Our aim is a band gap of 1.72 eV for Zn3SiO5 (P4/nmm), within 0.06 eV. The setting to vary is the share of Zn replaced by Mg, and each run is a PBE calculation in CP2K. Runs can be done at 0, 33.3, 66.7, 83.3 and 100 %, but not at any setting in between or beyond.

The search begins at 83.3 %, with a result of 3.06 eV.

That is too high, and one run does not show which way to go, so a second run is made at 33.3 %. It gives 1.88 eV.

The last step went the right way but not far enough, so the next run is at 0 %, further on. It gives 1.73 eV.

That falls close enough to 1.72 eV, and the search is done.